LDA calculations in CP2K, one candidate at a time, are used to find which of 12 crystals that contain silicon reaches a band gap of 3.150 eV within 0.200 eV. Before these calculations, each structure was relaxed with PBE.

Known values of mean atomic mass for all candidates are given below.

```
candidate          mean atomic mass (u)
CoNiSiGe (P2_1)                   54.59
TiSiC2 (Cm)                       24.99
Si2GeN4 (R3m)                     26.40
Co3NiSi8 (Pmmm)                   38.35
ZrSiO4 (C2)                       30.55
CoNi2Si6 (Immm)                   38.31
ZrSi2O6 (C222)                    27.04
Si2GeSnO8 (C2)                    31.29
Si3Ge2SnC2 (Cm)                   46.53
MgZnSi2N4 (P2_1)                  25.24
Ni4SiGeO8 (F-43m)                 33.11
Si3N4 (Fd-3m)                     20.04
```

Among crystals that contain silicon, a higher mean atomic mass has mostly gone with a smaller band gap in earlier results, and this guides the search.

We start with MgZnSi2N4, whose band gap comes out as 3.554 eV. The result exceeds the target. Next is ZrSi2O6, with a higher mean atomic mass of 27.04 u, which yields 4.852 eV. ZrSi2O6 departs from the expected trend, moving away from the target. Factors beyond the mean atomic mass matter, and the search continues. Since the value lies above the target, we turn to CoNi2Si6, whose mean atomic mass is higher at 38.31 u. It gives 0.000 eV. A linear estimate places the target near a mean atomic mass of 30.99 u. The closest remaining candidate, Si2GeSnO8 at 31.29 u, yields 3.162 eV. The search stops here: this is the crystal sought.